The question is which share of Zn replaced by Mg brings the mean nearest-neighbour distance of ZnO (rock salt) to 2.1325 Å, within 0.0010 Å. It is answered with PBEsol in the unnamed code. The data set covers 0, 25, 50, 75 and 100 % and no other settings.

We start at 75 %. This gives 2.1144 Å. This is too low. One run does not show which way to go, so a second run is made at 100 %. It gives 2.1071 Å. Wrong direction. A run at 50 %, on the other side, gives 2.1180 Å. This is closer, but not close enough. We go further, to 0 %. The result is 2.1325 Å. That is within the tolerance. In total the search took four runs.

Below is the full list of runs, in the order they were made.

| share replaced (%) | mean nearest-neighbour distance (Å) |
|---|---|
| 75 | 2.1144 |
| 100 | 2.1071 |
| 50 | 2.1180 |
| 0 | 2.1325 |